# Data on HfPtSe4 (P2/m): volume per atom versus biaxial strain in the (100) plane

The search described below seeks the biaxial strain in the (100) plane at which HfPtSe4 (P2/m) has a volume per atom of 22.60 Å³, within 0.04 Å³, with every run done with PET-OMat-S+D3(BJ) in UPET. Runs are available at -2, -1, 0, +1 and +2 % and at no other settings, which means the setting in question can only be one of these.

A first calculation at -2 % yields 22.19 Å³. It is known that stretching a crystal usually gives it more volume. With the current value too low, this pointed the search toward 0 %, and the run there gave 22.62 Å³.

After two runs, the setting 0 % gives 22.62 Å³ and thus meets the target of 22.60 Å³. Between the runs, a value of exactly 22.60 Å³ would correspond to about -0.09 %.